## Searching crystals of four elements for a chosen elastic constant C33

The question is which of 10 crystals of four elements has an elastic constant C33 of 77.58 GPa, within 10.00 GPa. We calculate the elastic constant C33 with PBE in VASP 6.6.1, one candidate at a time.

We can start from what earlier calculations tell us, namely the volume per atom of each candidate:

| candidate | structure | volume per atom (Å³) |
|---|---|---|
| Rb2LiFeF6 | P-3m1 | 16.3 |
| Hg3TeSeS | P3m1 | 31.5 |
| Ca2ZrTiO6 | P4/mmm | 13.0 |
| Sr2HfSnO6 | P4/m | 13.9 |
| Ba2ZrTiO6 | P4mm | 14.2 |
| ZnAl3FeNi3 | P4mm | 12.0 |
| Li2NbSbO6 | R-3 | 10.8 |
| NaLaZr2O6 | P4/mmm | 14.2 |
| AlAgPtIr | P4mm | 15.5 |
| CaSc2SnO6 | R-3 | 13.5 |

Among crystals of four elements, a larger volume per atom has mostly gone with a lower elastic constant C33 in earlier results, so we can use the volume per atom as a guide.

So we try Ba2ZrTiO6 first, and the elastic constant C33 is 186.94 GPa. We're over the target, so the next candidate should have a larger volume per atom. Rb2LiFeF6 has 16.3 Å³, and it comes out at 74.22 GPa. So this crystal is the match, and the search ends after two runs.